To determine which of 12 crystals of space group Im-3m has a volume per atom of 16.122 Å³ (tolerance 0.200 Å³), successive EAM calculations were performed in LAMMPS 22 Jul 2025, one candidate at a time.

Below, the candidates are listed together with their previously known mean atomic mass.

| candidate | mean atomic mass (u) |
|---|---|
| Fe4Co3Ni | 57.4 |
| Ta7Ag | 171.8 |
| Fe4Co3Pt | 74.4 |
| Al12Cu3Pt | 44.3 |
| CoW7 | 168.2 |
| TiW7 | 166.8 |
| TaAu7 | 195.0 |
| ZrCu4Pd3 | 83.1 |
| Zr3Cu4Pd | 79.3 |
| Fe4Co3Pd | 63.3 |
| Fe5W3 | 103.8 |
| Ta5W3 | 182.0 |

Among crystals of space group Im-3m, earlier results show that a higher mean atomic mass generally goes with a larger volume per atom. This trend guided the choice of candidates.

1. The search started with Fe4Co3Pt, yielding 11.413 Å³.
2. With the result below the target, the search moved to Ta5W3, whose mean atomic mass is higher at 182.0 u, and obtained 17.049 Å³.
3. Fitting a straight line to the last two results suggests a mean atomic mass of roughly 164.3 u. TiW7, at 166.8 u, is the closest of the candidates left and gave 16.040 Å³.

This crystal thus satisfies the target of 16.122 Å³ and concludes the search.